The task: find the shear strain between [110] and [001] at which SnO2 (Pa-3) has a mean nearest-neighbour distance of 2.077 Å, to within 0.001 Å. We compute with PBEsol in VASP 6.6.1. The set of possible settings consists of 0, +1.12, +2.25 and +3.38 % and nothing in between.

At 0 %, the first calculation yields 2.090 Å. The run at the extreme setting returns a value above the target. This leaves settings on one side only, and the next candidate there is +2.25 %. It yields 2.081 Å. Through the last two results, a straight line hits the target near +3.3 %. At +3.38 %, the nearest setting we can use, we get 2.076 Å. With this run the target 2.077 Å is met within the tolerance. The search is complete after three runs.